## Finding the strain along [001] under uniaxial stress at which SiC (zinc blende) attains a target volume per atom

To find the strain along [001] under uniaxial stress that gives SiC (zinc blende) a volume per atom of 10.61 Å³ within 0.01 Å³, I ran a series of PET-OMat-S calculations with UPET. Only a fixed set of settings could be run, namely -2.4, -1.2, 0, +1.2 and +2.4 %.

My first calculation was made at 0 % and gave 10.48 Å³. It is known that stretching a crystal usually gives it more volume. Because the current value was too low, this pointed to +1.2 % as the next setting, and the run there gave 10.54 Å³. From a straight line through the previous two runs, I estimated about +2.6 %. The nearest setting available was +2.4 %, where the value came out as 10.61 Å³. This is within the tolerance, so the search ended there after three runs.